Worked example: searching crystals of space group P-43m that contain selenium for a target bulk modulus

We are looking for a bulk modulus of 64 GPa, within 1 GPa, among 8 crystals of space group P-43m that contain selenium. The bulk modulus is calculated for one crystal at a time, with PET-OMat-S in UPET.

We start from the mean nearest-neighbour distance of the candidates, which earlier calculations provide:

```
candidate    mean nearest-neighbour distance (Å)
ZnHg3Se4                                   2.584
Na3Li4AgSe4                                2.770
Cu3AsSe4                                   2.416
RbK3Na4Se4                                 3.194
Hg4TeSe3                                   2.746
Zn4TeSe3                                   2.522
NaLi4Ag3Se4                                2.720
Cd4TeSe3                                   2.720
```

Among crystals of space group P-43m that contain selenium, a larger mean nearest-neighbour distance has mostly gone with a lower bulk modulus in earlier results, which tells us where to look.

First up is Cd4TeSe3, with a result of 41 GPa. Being below the target, the result points to a smaller mean nearest-neighbour distance. For Zn4TeSe3 (mean nearest-neighbour distance 2.522 Å), the calculation gave 51 GPa. This is too low, so a crystal with a smaller mean nearest-neighbour distance is chosen next: Cu3AsSe4, with a mean nearest-neighbour distance of 2.416 Å. It gives 64 GPa. This crystal meets the target, and we have found it after three runs.